This search covers 8 crystals that contain tantalum. The aim is a density of states near the Fermi level of 0.290 states/eV per atom, within 0.020 states/eV per atom, calculated with PBEsol in VASP, one crystal after another.

The table lists the volume per atom of every candidate, taken from earlier calculations.

```
candidate   structure  volume per atom (Å³)
TaV3N4           Pmm2                 8.997
TaWB2            R-3m                11.340
TaS         NiAs type                14.983
HfTaSi2          R-3m                17.531
Li2TaSe2        P-4m2                19.823
TaCo4Ir2W        Amm2                12.556
TaCo3Ir3Mo       Amm2                13.087
Ta5Nb            Pmm2                17.954
```

Earlier results for crystals that contain tantalum show that those with a larger volume per atom mostly have a higher density of states near the Fermi level. This guides the choice of candidates.

TaCo4Ir2W goes first, with a density of states near the Fermi level of 0.777 states/eV per atom.

Above target, so a smaller volume per atom is next: TaV3N4 (8.997 Å³) gives 0.126 states/eV per atom.

That is too low, so we move to a crystal with a larger volume per atom: TaWB2, at 11.340 Å³. It gives 0.331 states/eV per atom.

The search ends with no match after three runs. Judging by the results and the guiding rule, the wanted volume per atom lies between 8.997 Å³ and 11.340 Å³, but the untried candidates offer nothing there. The best result remains 0.331 states/eV per atom for TaWB2.